# AlGa3PN3 (Cm): share of Ga replaced by Zn required for a target lattice parameter c

Runs with r2SCAN+D4 in the unnamed code are used to locate the share of Ga replaced by Zn at which the lattice parameter c of AlGa3PN3 (Cm) equals 5.7956 Å, within 0.0050 Å. Runs can be set up at 0, 5.56, 8.33 and 16.67 %. Intermediate settings are not possible.

First run at 0 %: 5.7425 Å. The starting setting was the end of the available range, and its value was too low. The search can move in one direction only. Next: 5.56 %, giving 5.7804 Å. From a linear estimate through the last two points, the target lies at about 7.8 %. The nearest setting available is 8.33 %, which gives 5.7974 Å. That meets the target 5.7956 Å within tolerance. Search stopped after three runs.